The longitudinal speed of sound across crystals that contain gallium and the search for a target value

Among 8 crystals that contain gallium, we look for a longitudinal speed of sound of 7.6 km/s, allowing a tolerance of 0.1 km/s. The longitudinal speed of sound is computed with SevenNet-0 in SevenNet, one candidate at a time.

For each candidate, the mean nearest-neighbour distance from earlier calculations is given in the table below.

```
candidate,structure,mean nearest-neighbour distance (Å)
Al3Ga2P4N,Cm,2.21
GaIn4AsP4,R3m,2.53
GdGa3O6,C2/m,1.92
Ga2In2SbP3,Cm,2.50
Sc2AlGaSiO8,Cm,1.88
ScGa2InO6,P3m1,2.04
Ga3BP4,P-43m,2.16
YAl4Ga4InN10,Pm,2.10
```

Earlier results for crystals that contain gallium show that those with a larger mean nearest-neighbour distance mostly have a lower longitudinal speed of sound. This tendency guides the choice among the candidates. A first calculation for Ga2In2SbP3 yields 4.0 km/s. The result lies below the target. Moving to a smaller mean nearest-neighbour distance, we calculate Sc2AlGaSiO8 (mean nearest-neighbour distance 1.88 Å) and find 7.5 km/s. This value agrees with the target of 7.6 km/s within the tolerance, so this crystal is the one looked for.